Matching a given density among crystals of space group Pm-3m that contain carbon

This section searches 10 crystals of space group Pm-3m that contain carbon for one whose density is 14.62 g/cm³, within 0.40 g/cm³. Each candidate is calculated separately with PBEsol in VASP 6.6.1.

Known values of the mean atomic mass for all candidates are given in the table.

```
candidate	mean atomic mass (u)
NbRu3C	82
Pd3PbC	108
CdPt3C	142
Ta4C3	109
Ga3InC	67
InGe3C	69
Mg3SiC	23
LaRh3C	92
Ti3AlC	37
Rh3GaC	78
```

Earlier results for crystals of space group Pm-3m that contain carbon show that a higher mean atomic mass mostly goes with a higher density. This tendency guided the choice of candidates.

Starting with NbRu3C, the calculated value is 10.52 g/cm³. This result is too low, so a crystal with a higher mean atomic mass is taken next: Ta4C3, with 109 u. It gives 14.76 g/cm³. Its value lies within the tolerance, and it is thus the crystal sought.